The aim is to find the pressure at which MgCu2 (cubic Laves) has a mean nearest-neighbour distance of 2.545 Å, within 0.004 Å. Each run is a PET-OMat-S calculation in UPET 0.3.1. The available settings are 0, 3, 6, 9 and 12 GPa, and runs at any other setting are not possible.

Starting at 0 GPa gives 2.623 Å. Because pressure usually brings the atoms closer together, a value that is too high calls for a move toward 3 GPa. That run gives 2.594 Å.

The last two results, joined by a straight line, reach the target at about 8.1 GPa. At 9 GPa, the nearest available setting, the result is 2.553 Å. Still short of the target in the same direction, so the next run is at 12 GPa. It gives 2.534 Å. No setting meets the tolerance. 9 GPa and 12 GPa are neighbours and bracket the target of 2.545 Å, but neither result is close enough. The closest is 9 GPa, with 2.553 Å. Linear interpolation between the two reaches 2.545 Å at about 10.3 GPa.